# Finding the strain along [010] under uniaxial stress that gives MgGa2O4 (Imma) a chosen minimum direct gap

We want to find the strain along [010] under uniaxial stress at which MgGa2O4 (Imma) has a minimum direct gap of 4.53 eV, give or take 0.01 eV. The runs use HSE06@PBE in GPAW. We took the structures as relaxed with r2SCAN and did not relax them again. For this question the available settings are -2.4, -1.6, -0.8 and 0 %. Intermediate values cannot be run.

The search begins at 0 %, with a result of 4.46 eV. Since the first run, at the very edge of the range, fell short of the target, the search could only move one way. The run at -1.6 % followed and returned 4.53 eV. The result lies within the tolerance, which completes the search after two runs.